This record asks which of 8 crystals that contain calcium has a bulk modulus of 140.8 GPa, to within 3.0 GPa. The bulk modulus is calculated for one candidate at a time with SevenNet-l3i5 in SevenNet 0.13.0.

The candidates and their volumes per atom, as obtained in earlier calculations, are as follows:

```
candidate	volume per atom (Å³)
Ca2HfTeO6 (C2/m)	13.66
BaCaFe2O6 (P4/mmm)	12.20
CaTaO3 (cubic perovskite)	13.04
K2CaF4 (I4/mmm)	19.31
Ca2ZrTeO6 (C2/m)	13.91
Ca3ZnF8 (Cmmm)	15.25
Ca2TiTeO6 (C2/m)	12.81
CaHf2O5 (Cmcm)	14.72
```

For crystals that contain calcium, earlier results link a larger volume per atom to a lower bulk modulus in most cases, so candidates were chosen with this in mind.

A first calculation for Ca2ZrTeO6 returns 136.8 GPa. Too low. Moving to a smaller volume per atom, the search takes Ca2HfTeO6, at 13.66 Å³, which returns 139.1 GPa. The result lies within the tolerance, which makes this the crystal being looked for.